Calculations with PBE+D3 in Quantum ESPRESSO 7.5 are made for one candidate at a time to find which of 10 crystals of two elements has a band gap of 6.22 eV to within 0.20 eV. The geometries were taken from a previous relaxation with PBEsol.

For guidance, the mean atomic mass of each candidate is known and tabulated here.

| candidate | structure | mean atomic mass (u) |
|---|---|---|
| CO2 | P6_222 | 14.7 |
| Ge3N4 | P6_3/m | 39.1 |
| InAs | zinc blende | 94.9 |
| SnC | wurtzite | 65.4 |
| SnP | I4mm | 74.8 |
| CaGe2 | R-3m | 61.8 |
| SiC | zinc blende | 20.0 |
| KCl | rock salt | 37.3 |
| GaP | rock salt | 50.3 |
| SnP | WC type | 74.8 |

In earlier results for crystals of two elements, mean atomic masses and band gaps mostly moved in opposite directions: a higher mean atomic mass, a smaller band gap. This trend guides the selection here. The search begins with GaP, for which the result is 0.00 eV. Too low. Moving to a lower mean atomic mass, CO2 (14.7 u) is calculated and yields 6.28 eV. That matches the target of 6.22 eV, so this crystal is the one sought. The search is complete after two runs.